### Target band gap among crystals that contain barium

Among 16 crystals that contain barium, a crystal with a band gap of 6.106 eV, within 0.200 eV, is sought. Each candidate is calculated in turn with optB86b-vdW using VASP. The calculations used structures previously relaxed with PBEsol.

The candidates and their known mean atomic mass are as follows.

| candidate | structure | mean atomic mass (u) |
|---|---|---|
| BaCaS2 | R-3m | 60 |
| BaCaW2O8 | I-4 | 56 |
| Ba2ZnCoS4 | P4/mmm | 66 |
| Ba3In2O6 | I4/mmm | 67 |
| Ba2N | R-3m | 96 |
| Ba2GeSnO6 | P4/mmm | 56 |
| Ba2SiGeF12 | C2/m | 38 |
| BaCSNCl | P2_1/m | 46 |
| BaMn2Si2 | I4/mmm | 61 |
| BaZrO3 | cubic perovskite | 55 |
| Ba2GePbF12 | C2/m | 49 |
| BaSrFeBiO6 | F-43m | 59 |
| Ba3Sc2O6 | I4/mmm | 54 |
| BaSrZrHfO6 | P4/nmm | 59 |
| BaHfGa2O6 | I-42m | 55 |
| Ba2ZrGeO6 | Amm2 | 53 |

Earlier results for crystals that contain barium show that a higher mean atomic mass mostly comes with a smaller band gap. This trend guides the choice of candidates.

First, BaSrFeBiO6 is calculated. Its band gap is 0.000 eV. This is below the target, so the next candidate has a lower mean atomic mass: Ba2SiGeF12, with a mean atomic mass of 38 u. It gives 6.158 eV. This crystal therefore meets the criterion, and the search stops after two runs.